Matching a desired formation energy within crystals of space group Immm

Among 13 crystals of space group Immm, the one with a formation energy of −1.2766 eV/atom, within 0.1000 eV/atom, was sought. The formation energy was calculated for one candidate at a time with r2SCAN in VASP. Earlier calculations have provided the mean nearest-neighbour distance for each candidate. These values are given below.

```
candidate	mean nearest-neighbour distance (Å)
Ti3VO8	1.936
ZrSi2O6	1.737
Ge2PbS3	2.705
Lu2TaNbO8	2.014
Sr2CuS3	2.535
Zr4HfN5	2.272
Ni2Mo	2.526
Co2NiPd2Si10	2.324
Sn3TeSe2	3.024
ZrTa2C3	2.247
VPd2	2.683
CuAu3Sn2	2.751
Sc4AlN5	2.179
```

For crystals of space group Immm, earlier results indicate that the formation energy is mostly higher where the mean nearest-neighbour distance is larger. This was taken into account when the candidates were chosen.

First, Ge2PbS3 was calculated, yielding a formation energy of −0.2801 eV/atom.

Too high a result led to the choice of a crystal with a smaller mean nearest-neighbour distance, namely Co2NiPd2Si10 (2.324 Å), which yielded −0.3149 eV/atom.

A crystal with a smaller mean nearest-neighbour distance was needed after this high value, and Lu2TaNbO8, at 2.014 Å, was calculated, giving −3.3949 eV/atom.

By a linear estimate from the two latest results, the target corresponds to a mean nearest-neighbour distance of about 2.227 Å. The closest remaining candidate, ZrTa2C3 at 2.247 Å, yielded −0.8656 eV/atom.

A straight line through the last two results places the target at a mean nearest-neighbour distance of about 2.209 Å. Of the remaining candidates, Sc4AlN5 comes nearest (2.179 Å), and it gave −1.9932 eV/atom.

A mean nearest-neighbour distance between 2.179 Å and 2.247 Å was indicated for the wanted crystal by the results obtained so far and by the rule that guided the search. No remaining candidate has a mean nearest-neighbour distance within that range, and the search was concluded with no crystal found after five runs. The closest value among the crystals examined was −0.8656 eV/atom, for ZrTa2C3.